Which of the 11 films with (010) faces has an ionisation energy of 6.2 eV? A result within 0.1 eV is accepted, and the ionisation energy is obtained for each candidate separately from HSE06@PBE calculations in GPAW 26.7.0. The geometries were taken from an earlier relaxation carried out with PBE.

Earlier calculations give the band gap of the candidates, which is tabulated below.

\begin{tabular}{lrrr}
\hline
candidate & crystal structure & film & band gap (eV) \\
\hline
ZnCd2Se2S(010) & Cm & 8.4 Å & 2.428 \\
SiGeN2O(010) & Cc & 5.7 Å & 3.283 \\
AlGaTlP3(010) & Imm2 & 4.0 Å & 2.078 \\
HfO2(010) & Pca2\_1 & 15.2 Å & 5.285 \\
AlGa2P3(010) & Imm2 & 11.7 Å & 1.873 \\
Ga2InN3(010) & Cm & 10.0 Å & 1.703 \\
Ga3AlN4(010) & Cm & 6.4 Å & 3.191 \\
Al3As2P(010) & Imm2 & 18.0 Å & 1.667 \\
SiGe5(010) & Imm2 & 6.1 Å, H-capped & 1.876 \\
Ge4SnTe4S(010) & Cm & 8.4 Å & 1.238 \\
MgSiAs2(010) & Pna2\_1 & 4.2 Å & 2.070 \\
\hline
\end{tabular}

For films with (010) faces, earlier results indicate that the ionisation energy is mostly higher where the band gap is larger. This trend is used in choosing the next candidate.

A first calculation is made for Ge4SnTe4S(010), giving 5.1 eV.

Since the result falls short of the target, the next candidate should have a larger band gap. AlGaTlP3(010) is chosen (2.078 eV), and 5.7 eV is obtained.

Drawing a straight line through the two most recent results places the target near a band gap of 2.778 eV. The candidate closest to this is ZnCd2Se2S(010) (2.428 eV), which yields 6.5 eV.

On the basis of the results obtained and the rule used to guide the search, the required crystal is expected to have a band gap between 2.078 eV and 2.428 eV. None of the candidates not yet calculated falls within this interval. The closest value found is that of ZnCd2Se2S(010), 6.5 eV, and the search is therefore ended after three runs.